At which biaxial strain in the (001) plane does the volume per atom of HfNbGe4 (F222) reach 18.2 Å³, within 0.1 Å³? Calculations with PBE in CP2K 2026.2 are used to answer this question. Within this study, a crystal can be computed at -3, -1.5, 0, +1.5 and +3 % only.

The first run, at 0 %, gives 17.4 Å³. It is well established that stretching a crystal usually gives it more volume. As the current result was too low, the setting +1.5 % was the sensible next choice, and it returned 17.8 Å³. On a linear estimate from the last two runs, the target lies near +3.0 %. The nearest setting on offer is +3 %, with a result of 18.2 Å³. That is close enough to the target of 18.2 Å³, so the search stops after three runs.